The question was which of 15 crystals with the rock-salt structure had a density of 3.613 g/cm³, within 0.200 g/cm³. We calculated the density one candidate at a time, with PBEsol+D3(BJ) in GPAW. We already had the mean atomic mass for each candidate, as the table below shows.

```
candidate  mean atomic mass (u)
SrTe                     107.61
CaO                       28.04
KF                        29.05
LuBi                     191.97
MgO                       20.15
BaS                       84.70
NaF                       20.99
InSb                     118.29
SiC                       20.05
ZnO                       40.69
InN                       64.41
SrO                       51.81
LiF                       12.97
GaN                       41.87
LiH                        3.97
```

Earlier work on crystals with the rock-salt structure had shown that a higher mean atomic mass mostly meant a higher density, so we chose accordingly.

We picked LuBi to start with, and it came out at 11.563 g/cm³.

That was too high, so the next crystal had a lower mean atomic mass. It was SrO, with 51.81 u, and it gave 5.229 g/cm³.

Going by a straight line through the two latest results, we wanted a mean atomic mass near 16.05 u. That pointed to LiF, with 12.97 u, which gave 2.688 g/cm³.

We drew a straight line through the last two points, which hit the target at a mean atomic mass of about 27.11 u. The closest remaining candidate was CaO (28.04 u), and it came out at 3.515 g/cm³.

So this crystal was the one, and the search ended.